Among 12 crystals that contain bromine, we seek one whose effective hole mass is 0.56 mₑ, to within 0.05 mₑ. Runs in FLEUR with PBE give the effective hole mass candidate by candidate. Each candidate already has a calculated band gap. The values are these:

| candidate | band gap (eV) |
|---|---|
| CsRb3H2Br2 (I4/mmm) | 2.78 |
| NaBr (rock salt) | 4.09 |
| Na3BrO (Pm-3m) | 1.88 |
| CuBr (zinc blende) | 0.42 |
| Rb3BrCl2 (P-3m1) | 4.45 |
| SrMgBr4 (P4/mmm) | 1.95 |
| Ag2HBr (P4/nmm) | 1.20 |
| NaAgIBr (R3m) | 1.93 |
| SrAgSeBr (P4/nmm) | 0.72 |
| PbBrF (P4/nmm) | 2.66 |
| Ag3HBr2 (P-3m1) | 0.65 |
| CsPbBr3 (cubic perovskite) | 1.79 |

In crystals that contain bromine, a larger band gap usually comes with a larger effective hole mass, according to earlier results. The search relies on this.

For CsRb3H2Br2, the first candidate, the calculation gives 1.58 mₑ.

Since the value is too high, we choose CuBr, whose band gap is smaller at 0.42 eV. Its result is 0.43 mₑ.

From a straight line through the last two points, the target falls at a band gap of about 0.69 eV. We take SrAgSeBr (0.72 eV), the nearest one left, and get 0.55 mₑ.

The value falls within the tolerance, which makes this the crystal the search looks for.